Task: find, among 12 films that contain lithium, a crystal whose electron affinity is 7.3 eV (tolerance 0.1 eV). Method: PBEsol, program: VASP, one candidate per run.

Previous calculations provide the band gap of all candidates. They are collected in the following table.

| candidate | crystal structure | film | band gap (eV) |
|---|---|---|---|
| LiScTe4(001) | P2_1/c | 7.0 Å | 0.57 |
| Na3LiAgBr2Cl3(100) | Imm2 | 6.0 Å | 1.35 |
| RbLiS(100) | P4/nmm | 13.1 Å | 2.31 |
| LiAgTe(110) | half-Heusler | 4.6 Å | 1.44 |
| LiCu2F5(001) | Cmcm | 4.9 Å | 0.21 |
| LiF(001) | rock salt | 10.0 Å | 6.95 |
| LiGaO2(010) | Pna2_1 | 9.6 Å | 2.83 |
| Li2SnO3(100) | Cmc2_1 | 5.0 Å | 2.48 |
| LiNbO3(0001) | R-3 | 4.7 Å | 4.07 |
| Li9BiSb2(001) | Immm | 20.8 Å | 0.67 |
| LiYS2(11-20) | R-3m | 3.9 Å | 3.02 |
| LiSbTe2(11-20) | R-3m | 8.5 Å | 0.60 |

In earlier results for films that contain lithium, the band gap and the electron affinity mostly move in opposite directions: a larger band gap, a smaller electron affinity. This trend guides the search among the candidates. LiNbO3(0001) is calculated first and gives 2.6 eV. Too low. Next is a crystal with a smaller band gap, namely LiCu2F5(001) (0.21 eV), which gives 7.3 eV. This crystal meets the target 7.3 eV within the tolerance, so it is the one sought. The search ends after two runs.